This example asks at which biaxial strain in the (11-20) plane the volume per atom of MgZnSn2O6 (R3) equals 12.234 Å³, to within 0.020 Å³. We answer it by calculations in SevenNet with SevenNet-0. Calculations are available only at the following settings: 0, +1, +2 and +3 %.

The search begins at 0 %, where the result is 11.828 Å³.

The value so far is too low. Since stretching a crystal usually gives it more volume, the next setting should lie on the side this indicates, so we try +1 %. It gives 11.963 Å³.

Taking the last two runs and joining them with a straight line, we expect the target at roughly +3.0 %. The closest available setting, +3 %, gives 12.237 Å³.

That is close enough to 12.234 Å³, and the search stops after three runs.